At which biaxial strain in the (010) plane does the in-plane stress of SnPbF4 (C222_1) come to 1.52 GPa, within 0.20 GPa? We answer this with PBEsol calculations in Quantum ESPRESSO. Runs are available at -2, -1, +1 and +2 % and at no other setting.

At +1 %, the first calculation yields 0.87 GPa.

With the value too low, the study turns to the side that the physics favours, because more stretching needs more tensile stress. It runs +2 % and obtains 1.58 GPa. With this the search reaches 1.52 GPa within the tolerance and stops.